We sought, among 9 point defects in crystals that contain boron, a crystal with a maximum gap near the Fermi level of 3.309 eV to within 0.200 eV. Candidates were calculated one after another with PBE using GPAW.

Values of the change in volume per atom from earlier calculations are collected for all candidates in the following table.

```
candidate  crystal structure                                                               defect  change in volume (%)
GaBP2                    R3m                                                             14.3% Cd                  0.57
BPO4                     I-4                                           Cd-doped, cell of 30 atoms                 15.64
Al2BAs3                 P3m1                                           Se-doped, cell of 24 atoms                 -0.21
LiBC                P6_3/mmc                                           Ag-doped, cell of 54 atoms                  2.16
AgBS2                  I-42d                                                             12.5% Pb                  2.22
B2SbAs                 P-4m2                                           Sn-doped, cell of 32 atoms                  1.54
Ga3BAs4                P-43m                                            C-doped, cell of 32 atoms                 -3.82
BN                  wurtzite                                           Zn-doped, cell of 48 atoms                  3.45
BP                      Imm2  Sn-doped, −1.2% biaxial strain in the (110) plane, cell of 32 atoms                  1.29
```

The choice of candidates was guided by earlier results for point defects in crystals that contain boron, in which a larger change in volume per atom mostly goes with a larger maximum gap near the Fermi level.

For Sn-doped B2SbAs, the first candidate, the calculation yields 0.812 eV. With the value below the target, the search moved to Zn-doped BN, a crystal with a larger change in volume per atom (3.45 %), which gives 5.078 eV. A straight line through the two most recent results meets the target at a change in volume per atom near 2.66 %. The nearest remaining candidate, AgBS2 with 12.5% Pb with 2.22 %, gives 1.312 eV. With the target set at 3.309 eV, the search did not yield a matching crystal. The rule applied throughout, together with the results obtained, constrains the change in volume per atom of the wanted crystal to lie between 2.22 % and 3.45 %. None of the candidates not yet examined falls in this window, and the best approximation remains Zn-doped BN, with 5.078 eV.